Goal: find the strain along [010] under uniaxial stress at which Hf3NbO8 (Cmmm) has a volume per atom of 10.74 Å³ within 0.01 Å³, using PBEsol calculations in the unnamed code. At settings other than 0, +1.5, +3 and +4.5 %, no runs can be done.

At 0 %, the first run gives 10.55 Å³. It is known that stretching a crystal usually gives it more volume. With the current value too low, that points to +3 %, and the run there gives 10.74 Å³. The target of 10.74 Å³ is met within the tolerance, and the search is complete after two runs.